Matching a target density within crystals of space group Immm

Which of 11 crystals of space group Immm has a density of 3.479 g/cm³ within 0.200 g/cm³? The density is calculated with PBE in ABINIT, one candidate at a time.

Known values of mean atomic mass for the candidates are given below.

```json
[
  {"candidate": "TaBi2SbO8", "mean atomic mass (u)": 71},
  {"candidate": "SiSn3O8", "mean atomic mass (u)": 43},
  {"candidate": "Si2GeSnO8", "mean atomic mass (u)": 31},
  {"candidate": "Si3SnO8", "mean atomic mass (u)": 28},
  {"candidate": "Zr2NbC3", "mean atomic mass (u)": 52},
  {"candidate": "VPt2", "mean atomic mass (u)": 147},
  {"candidate": "Na2NiO2", "mean atomic mass (u)": 27},
  {"candidate": "AlSb", "mean atomic mass (u)": 74},
  {"candidate": "Mg2ZnS3", "mean atomic mass (u)": 35},
  {"candidate": "HfGeSn2O8", "mean atomic mass (u)": 51},
  {"candidate": "SiGe3O8", "mean atomic mass (u)": 31}
]
```

Earlier results for crystals of space group Immm show that those with a higher mean atomic mass mostly have a higher density, which guides the choice.

For the first candidate, Si3SnO8, the density is 4.998 g/cm³. Too high. The next candidate has a lower mean atomic mass: Na2NiO2, at 27 u, gives 3.589 g/cm³. This crystal matches the target of 3.479 g/cm³ within tolerance and is the one sought, found after two runs.